# Screening crystals that contain cadmium for a target bulk modulus

This search identifies, among 11 crystals that contain cadmium, a crystal whose bulk modulus equals 54 GPa within 1 GPa, calculating one candidate at a time (PET-OMAD-S+D3(BJ), UPET). The volume per atom of each candidate is known from earlier calculations, as listed below.

```
candidate    structure  volume per atom (Å³)
MgZn2CdTe4          Pm                29.648
Zn5CdTe3Se3       P3m1                25.152
MgZnCd2Se4        Amm2                25.268
Cd6SeS5          P-4m2                24.542
Cd3TeSeS          Pmm2                27.846
CdS           wurtzite                24.041
Zn4CdTe2Se3        R3m                24.741
Mg4CdS5          I-4m2                22.291
CdTe          wurtzite                32.965
ZnCdHgS3          Imm2                22.260
CdZnS2            P3m1                21.257
```

Guided by earlier results, in which crystals that contain cadmium with a larger volume per atom mostly show a lower bulk modulus, the search proceeds accordingly. We start with Zn5CdTe3Se3, whose bulk modulus comes out as 57 GPa. This is too high, so a crystal with a larger volume per atom follows: Cd3TeSeS (27.846 Å³), giving 54 GPa. This crystal is the one sought, and the search ends.